Reaching a target mean nearest-neighbour distance in ZnHgSiSe2S2 (P-4) by varying the biaxial strain in the (110) plane

At which biaxial strain in the (110) plane does the mean nearest-neighbour distance of ZnHgSiSe2S2 (P-4) come to 2.305 Å, within 0.001 Å? This is determined here by calculations with PBEsol, carried out in GPAW 26.7.0. Only the settings -3, -1.5, 0, +1.5 and +3 % were available for the runs.

The search begins at 0 %, with a result of 2.293 Å. At this point the result is too low. It is known that stretching a crystal usually moves its atoms apart. This points the search toward +3 %, where the value is 2.305 Å. This meets the target of 2.305 Å within the tolerance, so the search stops after two runs.